We sought the share of Pb replaced by Mg at which the density of PbSe (rock salt) reaches 8.1 g/cm³, within 0.2 g/cm³, using r2SCAN calculations in GPAW. Runs are available at 0, 25, 50, 75 and 100 % and at no other settings.

The initial setting of 25 % results in 7.2 g/cm³. Since the first value is below the target and its dependence on the setting is not yet known, a second run at 75 % was made. The result is 5.3 g/cm³. From the last two runs, a linear estimate puts the target at approximately 1 %. At 0 %, the closest available setting, the value is 8.1 g/cm³. This lies within the tolerance, and the search ends here.